## Searching crystals of space group Amm2 for a chosen Debye temperature

The search covers 14 crystals of space group Amm2, looking for one with a Debye temperature of 363.7 K, within 10.0 K. Each candidate is calculated separately with SevenNet-l3i5 in SevenNet.

The table shows the volume per atom for every candidate, taken from earlier calculations.

```
candidate    volume per atom (Å³)
TaSbO5                     14.139
Ga4SbP3                    22.762
CaTaNb2O6                  12.867
K2NbSbO6                   13.255
K2TaBiO6                   14.401
Hf2Co4Si3Ge                13.662
In4SbP3                    28.933
B4SbP3                     13.161
MgTiGeO5                   11.408
Zr2HfNbO8                  11.498
Mg14SiAs                   21.934
ScTaPb2O6                  14.222
Zn4Te2SeS                  25.640
Al4SbP3                    22.861
```

Among crystals of space group Amm2, a larger volume per atom has mostly gone with a lower Debye temperature in earlier results, and the search uses this to pick candidates. We begin with Hf2Co4Si3Ge. Its Debye temperature comes out as 342.9 K. The result is too low. Aiming higher, we pick a candidate with a smaller volume per atom, namely CaTaNb2O6 with 12.867 Å³, and obtain 357.6 K. This is the crystal the search was looking for, found after two runs.